Search for the shear strain between [11-20] and [1-100] that brings the minimum direct gap of LaScAl2O6 (P-3m1) to 4.22 eV, within 0.01 eV, using r2SCAN+rVV10 calculations in VASP. The crystal structures used here come from relaxations done with r2SCAN. We are restricted to 0, +1.12, +2.25 and +3.38 %. Any other setting cannot be run.

The first calculation, at +2.25 %, comes out at 4.13 eV. Since the value is too low and one run cannot show the trend, a run at +3.38 % follows. It gives 4.09 eV. Drawing a straight line through the last two points puts the target near -0.3 %. The closest setting on offer is 0 %. Result: 4.22 eV. Inside the tolerance, so search finished. Total: three runs.